At which biaxial strain in the (110) plane does the density of NiSb3 (Im-3) come to 7.19 g/cm³, within 0.01 g/cm³? This is answered with calculations in MACE 0.3.16, using MACE-MPA-0. Calculations are available only at -1.5, -1, -0.5 and 0 %.

At 0 %, the first run gives 7.11 g/cm³. The current value is too low. From physics, stretching a crystal usually lowers its density. The search therefore moves to -0.5 %. This run gives 7.15 g/cm³. By a linear estimate, the target lies at about -1.00 %. We take the nearest available setting, -1 %. The result is 7.19 g/cm³. This is within the tolerance of the target. The search stops here.